# Finding the share of La replaced by Y that gives La3NbO7 (Cmcm) the wanted effective hole mass

Here we search for the share of La replaced by Y that gives La3NbO7 (Cmcm) an effective hole mass of 1.762 mₑ, within 0.010 mₑ. Each run is a calculation with PBE in VASP. The available settings are 33.3, 66.7, 83.3 and 100 %, and runs can only be done at these values.

The calculation at 66.7 % comes first and gives 1.957 mₑ. We are above the target, and one run is not enough to know the direction. So the next run is at 83.3 %, and it gives 1.962 mₑ. That moved the value away from the target. So we turn around and try 33.3 %, which gives 1.764 mₑ. This result is within the tolerance, and we are done after three runs.